We sought to identify which of 11 single layers has a minimum direct gap of 1.876 eV, to within 0.060 eV, by calculating the minimum direct gap of one candidate at a time with rev-vdW-DF2 in VASP 6.6.1.

The mean nearest-neighbour distance of each candidate, as obtained in earlier calculations, appears in the table below.

| candidate | mean nearest-neighbour distance (Å) |
|---|---|
| SnPbCl2O2 | 2.219 |
| Sc2GeTe2Se2 | 2.720 |
| AlB5N6 | 1.488 |
| NiO2 | 1.875 |
| AsN | 1.907 |
| BiSb3Te5Se | 2.968 |
| MoTeS | 2.527 |
| PbSnS2 | 2.633 |
| Bi2Te3 | 3.110 |
| Ga3In3Te2Se4 | 2.585 |
| P | 2.261 |

In previous work on single layers, crystals with a larger mean nearest-neighbour distance were found for the most part to have a smaller minimum direct gap. This observation informed the order in which candidates were examined.

The search started with Sc2GeTe2Se2, yielding 0.642 eV.

The result lies below the target. The next candidate, AsN, has a smaller mean nearest-neighbour distance (1.907 Å) and gave 1.875 eV.

This crystal thus satisfies the target of 1.876 eV and concludes the search.